Task: among 10 crystals that contain silicon, find one with a band gap of 4.07 eV, within 0.10 eV. Method: PBE+D3. Program: CP2K 2026.2. One candidate per run. These calculations start from structures relaxed with another method, PBEsol. The table gives the known mean atomic mass of each candidate.

```
candidate     structure  mean atomic mass (u)
Si3N4             Fd-3m                    20
Si3SnO8              P2                    28
BaSi2            P6/mmm                    64
Ge2SiN4           I-42d                    33
SrSi2          I4_1/amd                    48
Si2P2O           Cmc2_1                    27
Ge2SiN4              Cc                    33
Si2As2O          Cmc2_1                    44
Cd4Si2GeSnN8         P1                    51
Si3N4             I-43d                    20
```

Guide for the search: in earlier results for crystals that contain silicon, the band gap is mostly smaller where the mean atomic mass is higher.

The search starts with Si3SnO8. Result: 3.59 eV. The last result is too low, so the search moves to a lower mean atomic mass. Si3N4 (I-43d) (20 u) gives 4.12 eV. This crystal meets the target. The search is complete.